Here we search 11 crystals that contain silicon for one with a minimum direct gap of 0.607 eV, accepting a deviation of 0.100 eV. The calculations, made one candidate at a time, use AM05 in SIESTA 5.4.2.

We already know the mean atomic mass of all candidates. It is listed below.

| candidate | structure | mean atomic mass (u) |
|---|---|---|
| Si3Sn | P-4m2 | 50.74 |
| OsSi | P2_13 | 109.16 |
| Si3PbC4 | P3m1 | 42.44 |
| Cd4SiGeO8 | P3m1 | 48.45 |
| SiO2 | P3_221 | 20.03 |
| SiC | wurtzite | 20.05 |
| Zn4SiGeO8 | P3m1 | 35.02 |
| Si2GeSnO8 | Cmm2 | 31.29 |
| VCoSi | half-Heusler | 45.99 |
| Cd4SiS6 | Cc | 60.92 |
| HfSiO4 | Cmmm | 45.10 |

Among crystals that contain silicon, a higher mean atomic mass has mostly gone together with a smaller minimum direct gap in earlier results. This helps us decide which candidate to try next.

The first candidate is SiO2, with a calculated minimum direct gap of 6.033 eV. We are above the target, so we look for a higher mean atomic mass. The choice falls on OsSi, with 109.16 u, which gives 0.557 eV. This crystal meets the target within the tolerance, which concludes the search.